Which of the crystals that contain tellurium has the wanted longitudinal speed of sound

The question is which of 10 crystals that contain tellurium reaches a longitudinal speed of sound of 2.485 km/s, to within 0.080 km/s. Each candidate is calculated separately with PET-MAD-S 1.6, using UPET 0.3.1. The table below lists the mean nearest-neighbour distance for each candidate. These values come from earlier calculations.

<table>
<tr><th>candidate</th><th>mean nearest-neighbour distance (Å)</th></tr>
<tr><td>Hf2Te3Se (Pm)</td><td>2.779</td></tr>
<tr><td>Cu2HgPbTe4 (I-42m)</td><td>2.662</td></tr>
<tr><td>Li2AlGaTe4 (I-4)</td><td>2.661</td></tr>
<tr><td>V3GeTe5Se (Fmm2)</td><td>2.714</td></tr>
<tr><td>HfTeF2 (P4/mmm)</td><td>2.254</td></tr>
<tr><td>Mg2CdHg2Te5 (C222)</td><td>2.813</td></tr>
<tr><td>Mg4Te3S (Cm)</td><td>2.632</td></tr>
<tr><td>Cs2TiAg2Te4 (P4_2/mcm)</td><td>2.960</td></tr>
<tr><td>HfRuTe (half-Heusler)</td><td>2.714</td></tr>
<tr><td>In3AgSb2Te2 (P-4m2)</td><td>2.811</td></tr>
</table>

The choice is guided by earlier results for crystals that contain tellurium. In these, the crystals with a larger mean nearest-neighbour distance mostly have a lower longitudinal speed of sound.

The first candidate is Mg4Te3S. Its longitudinal speed of sound comes out as 4.024 km/s.

To lower the result, we choose a larger mean nearest-neighbour distance. The candidate Cs2TiAg2Te4 (2.960 Å) gives 2.530 km/s.

The value is within the tolerance. This crystal is therefore the one sought, and the search ends after two runs.